Films with (001) faces: selection by ionisation energy

Which of 13 films with (001) faces has an ionisation energy of 6.23 eV, within 0.08 eV? The ionisation energy is calculated with PBEsol in GPAW 26.7.0, one candidate at a time. Earlier calculations give the band gap of each candidate, listed below.

```
candidate       crystal structure                    film  band gap (eV)
GeTe(001)                  P4/nmm                  13.3 Å           0.39
PbF2(001)                    Pnma                  11.5 Å           4.24
NaBr(001)               rock salt                   5.9 Å           4.38
Ge(001)                   diamond        10.1 Å, H-capped           1.10
KI(001)                 rock salt                  10.5 Å           4.01
Os3Te2Se4(001)                  –  9 Å, Te at the surface           0.24
RuSe2(001)                   Pa-3                   5.9 Å           0.48
BiS2(001)                    C2/m                  13.2 Å           1.03
RbSO2F(001)                P2_1/m                  13.6 Å           4.03
TiO2(001)                       –  12 Å, O at the surface           1.39
MgHfTiO5(001)                C2/m                  10.1 Å           1.86
Ge2PbSe3(001)                   –  9 Å, Ge at the surface           0.60
Hf3Si2O10(001)                  –  8 Å, Si at the surface           3.38
```

Among films with (001) faces, a larger band gap has in earlier results mostly gone with a higher ionisation energy. The search makes use of this. For the first candidate, NaBr(001), the ionisation energy is found to be 6.53 eV. The value lies above the target. The next candidate has a smaller band gap: KI(001), at 4.01 eV, which gives 5.71 eV. A linear estimate places the target at a band gap of about 4.24 eV. Among the remaining candidates, PbF2(001) is nearest with 4.24 eV, and its result is 6.33 eV. The result exceeds the target, so the search turns to a smaller band gap. With RbSO2F(001), whose band gap is 4.03 eV, the value is 6.28 eV. The crystal therefore meets the requirement, and the search stops after four runs.